**Finding a target minimum direct gap among films with (010) faces**

Which of these 13 films with (010) faces reaches a minimum direct gap of 3.65 eV within 0.10 eV? Running them in turn with r2SCAN in the unnamed plane-wave code. Each candidate already has a calculated mean nearest-neighbour distance. The values are below.

```
candidate	crystal structure	film	mean nearest-neighbour distance (Å)
SrS3(010)	Aea2	4.0 Å	2.313
BaSe2(010)	C2/c	4.8 Å	2.651
AlGa2P3(010)	–	12 Å, P at the surface	2.343
La2SeNF(010)	C2/m	8.1 Å	2.408
MgSc2GeO6(010)	P2_1/c	10.6 Å	1.917
TaGaO4(010)	P2/c	11.2 Å	1.895
In3Sb2As(010)	Imm2	20.7 Å	2.712
AlGa2SbP2(010)	–	12 Å, Sb at the surface	2.378
Sc3AlN4(010)	C2/m	4.7 Å	2.010
BaMgF4(010)	Cmc2_1	14.6 Å	2.073
AlGa3P2N2(010)	Cm	5.3 Å	1.992
Ba3P4(010)	Fdd2	13.8 Å	2.649
Mg2CdSeS2(010)	Cmc2_1	3.6 Å	2.400
```

Earlier results on films with (010) faces: as the mean nearest-neighbour distance rises, the minimum direct gap mostly falls. A larger mean nearest-neighbour distance usually means a smaller minimum direct gap. This guides which candidate to try. Started with Mg2CdSeS2(010). Got 3.52 eV. Under target, so smaller mean nearest-neighbour distance next. Candidate AlGa2SbP2(010), mean nearest-neighbour distance 2.378 Å. Result: 0.95 eV. AlGa2SbP2(010) breaks the trend. Cannot rely on mean nearest-neighbour distance alone. Search goes on. Under target, so smaller mean nearest-neighbour distance next. Candidate AlGa3P2N2(010), mean nearest-neighbour distance 1.992 Å. Result: 1.23 eV. Too low a result points to a smaller mean nearest-neighbour distance, and TaGaO4(010), at 1.895 Å, is calculated next, yielding 3.71 eV. This is the one. We stop here.